We ask at which biaxial strain in the (100) plane the in-plane stress of Ti3NbO8 (P2/m) reaches 3.613 GPa, within 0.800 GPa, and answer with PBE calculations in the unnamed code. Runs are available at -3, -1.5, +1.5 and +3 % and at no other setting.

The first run, at +3 %, gives 7.969 GPa. With the value too high, the study turns to the side that the physics favours, because more stretching needs more tensile stress. It runs +1.5 % and obtains 3.882 GPa. This falls inside the tolerance, and no further run is needed.